A search among crystals of two elements for a given Young's modulus

To identify which of 16 crystals of two elements has a Young's modulus of 149.58 GPa, within 5.00 GPa, candidates are calculated singly with LDA in CP2K.

For each candidate, the mean nearest-neighbour distance from previous calculations is given in the table below.

```json
[
  {"candidate": "SnS2", "structure": "CdI2 type", "mean nearest-neighbour distance (Å)": 2.5571},
  {"candidate": "La3Sn", "structure": "Cu3Au type", "mean nearest-neighbour distance (Å)": 3.4972},
  {"candidate": "SnC7", "structure": "P-43m", "mean nearest-neighbour distance (Å)": 1.6870},
  {"candidate": "GePb2", "structure": "fluorite", "mean nearest-neighbour distance (Å)": 3.0222},
  {"candidate": "CdTe", "structure": "wurtzite", "mean nearest-neighbour distance (Å)": 2.7927},
  {"candidate": "CdS", "structure": "zinc blende", "mean nearest-neighbour distance (Å)": 2.5121},
  {"candidate": "Ge7C", "structure": "Pmn2_1", "mean nearest-neighbour distance (Å)": 2.1992},
  {"candidate": "Si7Sn3", "structure": "R3m", "mean nearest-neighbour distance (Å)": 2.4291},
  {"candidate": "AlCd", "structure": "R-3m", "mean nearest-neighbour distance (Å)": 2.9300},
  {"candidate": "SiGe", "structure": "P3m1", "mean nearest-neighbour distance (Å)": 2.3581},
  {"candidate": "MoTe2", "structure": "P6_3/mmc", "mean nearest-neighbour distance (Å)": 2.7085},
  {"candidate": "HgSe", "structure": "zinc blende", "mean nearest-neighbour distance (Å)": 2.6344},
  {"candidate": "LaAl2", "structure": "cubic Laves", "mean nearest-neighbour distance (Å)": 2.9947},
  {"candidate": "ZnP4", "structure": "P2_1/c", "mean nearest-neighbour distance (Å)": 2.2238},
  {"candidate": "NiS", "structure": "rock salt", "mean nearest-neighbour distance (Å)": 2.3006},
  {"candidate": "ScS", "structure": "rock salt", "mean nearest-neighbour distance (Å)": 2.5467}
]
```

The choice of candidates follows a trend seen in earlier results for crystals of two elements, where a larger mean nearest-neighbour distance mostly goes with a lower Young's modulus. The calculation for AlCd, chosen first, gives a Young's modulus of 44.75 GPa. Too low. Moving to a smaller mean nearest-neighbour distance, the next candidate is HgSe (2.6344 Å), with a result of 41.17 GPa. The result for HgSe moved away from the target, contrary to the working rule, so the mean nearest-neighbour distance does not determine the outcome alone. The search continues. With the result too low, the search turns to a smaller mean nearest-neighbour distance. NiS, with 2.3006 Å, gives 155.01 GPa. A linear estimate based on the last two results points to a mean nearest-neighbour distance of about 2.3165 Å, and SiGe, the nearest remaining candidate at 2.3581 Å, yields 147.92 GPa. This lies inside the tolerance, which identifies this crystal as the one sought.